Worked exercise: searching crystals of space group Cmmm for a given maximum zone-centre phonon frequency without LO shift

Problem: among 11 crystals of space group Cmmm, find one with a maximum zone-centre phonon frequency without LO shift within 20 cm⁻¹ of 227 cm⁻¹. Method: MACE-MPA-0, in MACE 0.3.16, calculating one candidate after another. The following table gives the known mean atomic mass of each candidate.

\begin{tabular}{lr}
\hline
candidate & mean atomic mass (u) \\
\hline
HfTiTe4 & 122.79 \\
SiSnSe4 & 77.11 \\
Al3Ni2Cu & 43.65 \\
YIn3N4 & 61.17 \\
CoMo7 & 91.32 \\
VGaO4 & 30.78 \\
MnCrO4 & 28.49 \\
ZrSi & 59.65 \\
TiNb3O8 & 37.88 \\
Bi4TeSeO4 & 110.65 \\
KScBr4 & 67.28 \\
\hline
\end{tabular}

We can be guided by a trend seen before in crystals of space group Cmmm: those with a higher mean atomic mass mostly have a lower maximum zone-centre phonon frequency without LO shift.

The first candidate is MnCrO4, and its maximum zone-centre phonon frequency without LO shift comes out as 638 cm⁻¹.

Too high. We therefore choose CoMo7, whose mean atomic mass is higher (91.32 u), and find 228 cm⁻¹.

The result fits the target of 227 cm⁻¹, so this is the crystal we wanted. In all, the search took two runs.